# Adjusting the pressure until HfNiSi4 (P2/c) has the wanted lattice parameter b

At what pressure does HfNiSi4 (P2/c) reach a lattice parameter b of 4.81 Å, to within 0.01 Å? I run PBEsol calculations in VASP 6.6.1 to answer that. I can run the calculations at 0, 3, 6 and 12 GPa and at no other settings.

The first result, at 0 GPa, is 4.88 Å. At this point the result is too high, and pressure usually shortens the lattice parameters. That points to 6 GPa, and the run there gives 4.74 Å.

Going by a straight line through the last two points, the target lies at about 3.0 GPa. So I take 3 GPa, the nearest setting, which gives 4.81 Å. That is within the tolerance, and the search stops here.